**Finding the share of S replaced by Se that gives S (P4/mmm) a target volume per atom**

Target: a volume per atom of 21.2 Å³ for S (P4/mmm), give or take 0.4 Å³. The setting to find is the share of S replaced by Se. Calculations are done with PET-OMat-S in UPET. The available settings are 0, 37.5, 50, 87.5 and 100 %. There are no runs at any other setting.

The first run is at 0 % and gives 17.2 Å³.

We started at one end of the settings and landed too low. So the search continues on the only side left, with 37.5 %, giving 19.3 Å³.

A linear estimate from the last two runs gives about 71 %. The closest available setting is 87.5 %, and it gives 22.0 Å³.

The target is bracketed by 37.5 % and 87.5 %. The run at 50 %, between them, gives 20.1 Å³.

50 % and 87.5 % are neighbouring settings, and the target of 21.2 Å³ lies between their results. Neither result is within the tolerance, so no setting qualifies. The closest is 87.5 %, at 22.0 Å³. A straight line between the two results reaches 21.2 Å³ at about 72 %.